## Finding a crystal with a given density among crystals that contain sulfur

The goal is a density of 5.1 g/cm³, within 0.2 g/cm³. The candidates are 10 crystals that contain sulfur. We compute them one by one using LDA in SIESTA 5.4.2.

One thing is known in advance: the mean atomic mass. This table gives it for each candidate.

```
candidate    structure  mean atomic mass (u)
ZrSnS4           P-4m2                  56.4
ReSnSe2S2         P3m1                  87.8
NaCrS2            R-3m                  34.8
Mg3Se2S         Cmc2_1                  43.8
Cu2ZnSnS4         Aem2                  54.9
Na2HgSnSe3S         Cm                  79.3
W3MoS8            Imm2                  75.3
Ti2Se3S             Cm                  60.8
TaReS4           P-6m2                  82.6
CdZnS2           P-4m2                  60.5
```

We can lean on earlier results for crystals that contain sulfur. In those, the density is mostly higher where the mean atomic mass is higher. So we pick candidates with that in mind.

The search begins with ZrSnS4. Its density is 4.5 g/cm³. That is too low. So we want a crystal whose mean atomic mass is higher. We take Ti2Se3S, with a mean atomic mass of 60.8 u. It gives 5.2 g/cm³. This is close enough to 5.1 g/cm³. So this crystal is the one we wanted.